A target maximum gap near the Fermi level among platinum-doped crystals

So here's the problem: of 14 platinum-doped crystals, which one has a maximum gap near the Fermi level of 1.277 eV, to within 0.090 eV? We'll compute the maximum gap near the Fermi level one candidate at a time, with r2SCAN in the unnamed plane-wave code. From earlier calculations, we already know the distance to the site's neighbours of each candidate:

<table>
<tr><th>candidate</th><th>crystal structure</th><th>defect</th><th>mean distance to neighbours (Å)</th></tr>
<tr><td>SiO2</td><td>P4_2/mnm</td><td>Pt-doped, cell of 48 atoms</td><td>1.94</td></tr>
<tr><td>ZnTe</td><td>zinc blende</td><td>Pt-doped, cell of 32 atoms</td><td>2.62</td></tr>
<tr><td>GaN</td><td>wurtzite</td><td>Pt-doped, cell of 36 atoms</td><td>2.11</td></tr>
<tr><td>Cu2O</td><td>Pn-3m</td><td>Pt-doped, cell of 24 atoms</td><td>2.03</td></tr>
<tr><td>Zr3Ni3Sb4</td><td>I-43d</td><td>Pt-doped, cell of 40 atoms</td><td>2.75</td></tr>
<tr><td>ZnS</td><td>wurtzite</td><td>Pt-doped, cell of 36 atoms</td><td>2.39</td></tr>
<tr><td>NiSnF6</td><td>R-3</td><td>Pt-doped, cell of 32 atoms</td><td>1.96</td></tr>
<tr><td>AlCuO2</td><td>P6_3/mmc</td><td>Pt-doped, cell of 32 atoms</td><td>1.99</td></tr>
<tr><td>PbTiO3</td><td>P4mm</td><td>Pt-doped, cell of 30 atoms</td><td>2.00</td></tr>
<tr><td>ZnSnP2</td><td>I-42d</td><td>Pt-doped, cell of 40 atoms</td><td>2.32</td></tr>
<tr><td>LiNbO3</td><td>R3c</td><td>Pt-doped, cell of 70 atoms</td><td>2.33</td></tr>
<tr><td>CuSbS2</td><td>Pnma</td><td>Pt-doped, cell of 32 atoms</td><td>2.48</td></tr>
<tr><td>ZrO2</td><td>P4_2/nmc</td><td>Pt-doped, cell of 48 atoms</td><td>2.01</td></tr>
<tr><td>LiNb3O8</td><td>Cmcm</td><td>Pt-doped, cell of 48 atoms</td><td>1.97</td></tr>
</table>

Among platinum-doped crystals, a larger distance to the site's neighbours has mostly gone with a smaller maximum gap near the Fermi level in earlier results, so we can use the distance to the site's neighbours as a guide.

For the first run we take Pt-doped GaN and get 0.837 eV.

Since that's too low, we look for a smaller distance to the site's neighbours. For Pt-doped LiNb3O8 the distance to the site's neighbours is 1.97 Å, and the result is 1.773 eV.

Using a straight line through the two latest results, we'd want a distance to the site's neighbours of about 2.04 Å. Among those left, Pt-doped Cu2O is nearest at 2.03 Å, and its result is 0.525 eV.

If we draw a straight line through the last two points, the target sits at a distance to the site's neighbours near 1.99 Å. The closest remaining candidate is Pt-doped AlCuO2, at 1.99 Å, which gives 1.305 eV.

So this crystal is the match, and the search ends after four runs.